## GeTe (R3m): reaching a target minimum optical phonon frequency by varying the biaxial strain in the (0001) plane

The minimum optical phonon frequency of GeTe (R3m) depends on the biaxial strain in the (0001) plane. Which biaxial strain in the (0001) plane gives 77.3 cm⁻¹, within 2.0 cm⁻¹? PBEsol calculations in VASP are used to find out. Runs are available only at -1.5, -0.75, 0, +0.75 and +1.5 %.

The search starts at +0.75 %. The result is 67.2 cm⁻¹. The result is too low. One point does not give a direction. So the next run is at +1.5 %, giving 57.4 cm⁻¹.

A linear estimate from the last two runs puts the target at about -0.02 %. The next run is at 0 %, the nearest setting. Result: 77.9 cm⁻¹. That is close enough to 77.3 cm⁻¹. Search done after three runs.

Each run from the text above is listed here in the order it was done.

```
strain (%)  min. optical phonon at Γ (cm⁻¹)
0.75                                   67.2
1.5                                    57.4
0                                      77.9
```